Selecting, from crystals of space group P6/mmm, a crystal of given formation energy

Calculations with LDA in Quantum ESPRESSO are used to find, among 13 crystals of space group P6/mmm, a crystal with a formation energy of −1.165 eV/atom, within 0.040 eV/atom. The candidates are treated one at a time. The volume per atom of each candidate is known from earlier calculations and is listed in the following table.

```
candidate  volume per atom (Å³)
FePb                     18.240
BaSi2                    23.658
FeSi                     12.290
FeSn                     16.441
RbC8                     12.753
ZrCo6Si6                 11.432
TiB2                      8.192
YSi2                     18.148
K2Zn3TeN2                23.699
MnFeGe2                  13.627
ZrCo6Ge6                 12.420
ZrB2                      9.896
FeGe                     13.351
```

Earlier results for crystals of space group P6/mmm show that those with a larger volume per atom mostly also have a higher formation energy. This tendency guides the choice of candidates here.

Starting with FePb, the calculated formation energy is 0.335 eV/atom.

The result is above the target, which points to a crystal with a smaller volume per atom. For TiB2, with a volume per atom of 8.192 Å³, the value obtained is −1.151 eV/atom.

The deviation from the target lies within the tolerance. This crystal is accordingly the one sought, found after two runs.